Which of 14 crystals of space group I-4 has a formation energy of −0.78 eV/atom, within 0.10 eV/atom? I calculate the formation energy with MACE-MPA-0 in MACE 0.3.16, one candidate at a time.

The table below lists the volume per atom of each candidate, taken from earlier calculations.

```
candidate   volume per atom (Å³)
In4SbAs2P                 30.300
BaZrHfSnO6                14.621
Zn4BeSe5                  22.373
SrZrRuPbO6                13.614
HfWS4                     26.008
Li2CdSiTe4                31.714
GaPO4                     16.017
SrZrSnPbO6                14.173
Ga5SbP4                   22.400
Cu4SiSnO8                 12.498
ZnSi2GeN4                 11.578
K2GaInS4                  28.411
SrCaTaGaO6                12.348
ZnGa2Se4                  25.354
```

To pick candidates, I rely on what earlier results show for crystals of space group I-4: those with a larger volume per atom mostly have a higher formation energy. The first candidate is SrZrRuPbO6, and its formation energy comes out as −2.26 eV/atom. I need a higher value, so I go to a crystal with a larger volume per atom. For ZnGa2Se4, with 25.354 Å³, I get −0.66 eV/atom. This is too high, so I take a crystal with a smaller volume per atom next: Ga5SbP4, whose volume per atom is 22.400 Å³. It gives −0.36 eV/atom. The rule of thumb fails for Ga5SbP4, whose result moved away from the target. Clearly volume per atom does not decide everything. I continue. Since the value is too high, I move to Zn4BeSe5, whose volume per atom is smaller at 22.373 Å³. The result is −0.73 eV/atom. It matches the target of −0.78 eV/atom within the tolerance, so this is the crystal I was looking for.